**Finding a crystal with a specified electron affinity among films that contain selenium**

This search looks for an electron affinity of 2.6 eV, within 0.1 eV, among 13 films that contain selenium. Each candidate is calculated in turn with revPBE in GPAW. The geometries come from an earlier relaxation with PBEsol.

Earlier calculations give the band gap of each candidate, as listed below.

```
candidate           crystal structure                    film  band gap (eV)
Zn2SeO(110)                         –   8 Å, O at the surface           0.64
Mg2Zn2TeSe3(11-20)                  –  8 Å, Te at the surface           2.51
Zn4SeS3(11-20)                   P3m1                   3.8 Å           3.31
Zn2TeSe(110)                        –  8 Å, Te at the surface           1.81
Ge3Sn3Te3SeS2(010)                 Cm                   6.2 Å           0.60
PbSe(110)                   rock salt                   4.3 Å           1.59
MgZnSe2(11-20)                      –  8 Å, Se at the surface           2.56
Na2CdSnSe4(010)                  C2/m                   9.9 Å           0.54
LaBiSe2O(100)                  P4/nmm                   8.2 Å           0.81
ZnCdTeSe(11-20)                  P3m1                   4.3 Å           2.76
CdPbSeS(11-20)                    R3m                   8.1 Å           1.32
Pb2SeS(11-20)                    R-3m                   4.2 Å           1.71
ZnSe(110)                           –  8 Å, Se at the surface           2.05
```

In earlier results for films that contain selenium, a larger band gap usually accompanies a smaller electron affinity. Candidates are chosen with this in mind.

1. Our first candidate, CdPbSeS(11-20), yields 3.4 eV.
2. Since the value is above the target, we try MgZnSe2(11-20), with a larger band gap of 2.56 eV. This gives 3.4 eV.
3. The result is too high. We therefore pick a crystal with a larger band gap: Zn4SeS3(11-20), at 3.31 eV. It gives 2.7 eV.

With this result inside the tolerance, the search identifies this crystal and stops.